This search goes through 13 crystals that contain sulfur to find one with a longitudinal speed of sound of 5.55 km/s, within 0.10 km/s. The longitudinal speed of sound is calculated with PBE+D3(BJ) in VASP, one candidate at a time.

As a starting point, the known mean atomic mass of every candidate is listed in the table below.

```
candidate    structure  mean atomic mass (u)
CdS        zinc blende                    72
In4SeS3             P1                    79
Ga4Te2SeS           Pm                    81
AgAuS             Cmcm                   112
CdS           wurtzite                    72
Zn3SeS2           C222                    57
SeS5                P1                    40
BiPTe2S            R3m                   105
TiS2             Fd-3m                    37
SnS2             Fd-3m                    61
SnS2             I-42d                    61
BeSnS2              Cm                    48
Hg3SeS2             C2                   124
```

For crystals that contain sulfur, earlier results show a common pattern: when the mean atomic mass is higher, the longitudinal speed of sound is mostly lower. Let's use that to pick candidates.

1. First on the list is CdS (wurtzite), which gives a longitudinal speed of sound of 4.11 km/s.
2. Because the result is too low, we choose TiS2, whose mean atomic mass of 37 u is lower. Its result is 5.49 km/s.

This is the crystal we were looking for, so the search is finished.